## Finding the biaxial strain in the (11-20) plane that gives W4Mo3N7 (P-6m2) a wanted in-plane stress

The question here concerns W4Mo3N7 (P-6m2): what biaxial strain in the (11-20) plane brings its in-plane stress to 8.0 GPa, give or take 0.8 GPa? Calculations with CHGNet 0.3.0, carried out in the chgnet package, provide the answer. A run is possible at each of -2.4, -1.2, +1.2 and +2.4 %, and these are the only settings we can use.

At −1.2 %, the initial run gives a value of −4.5 GPa. The result up to this point is too low. It is known that more stretching needs more tensile stress, so the setting has to be shifted accordingly, and with +1.2 % the calculation gives 4.7 GPa. If the last two results are joined by a straight line, the target falls at about +2.1 %. The closest setting on offer is +2.4 %, which gives 8.0 GPa. The result is close enough to the target value of 8.0 GPa to fall within the tolerance, and the search is complete after three runs.